### Adjustment of pressure to reach a specified lattice parameter a for MgHgS2 (P-4m2)

A target lattice parameter a of 4.1002 Å for MgHgS2 (P-4m2), within 0.0060 Å, is approached by varying the pressure, with each run computed using PET-OMat-S in UPET. Calculations were restricted to 0, 1, 2 and 4 GPa.

The first run, at 0 GPa, gives 4.1550 Å.

The value obtained so far was too high. Since pressure usually shortens the lattice parameters, the search was moved to 1 GPa, where 4.1325 Å was obtained.

A linear estimate from the last two runs places the target near 2.4 GPa, so the closest available setting, 2 GPa, is used next and yields 4.1129 Å.

Since the target has not yet been reached, the setting is moved further in the same direction to 4 GPa, where 4.0820 Å is obtained.

No setting meets the tolerance. The neighbouring settings 2 GPa and 4 GPa give results either side of the target of 4.1002 Å, but neither lies close enough. The nearer is 2 GPa, with 4.1129 Å, and a straight line between the two results reaches 4.1002 Å at about 2.8 GPa.

Every run is reported in the table below in the order in which it was made.

```
pressure (GPa)   a (Å)
0               4.1550
1               4.1325
2               4.1129
4               4.0820
```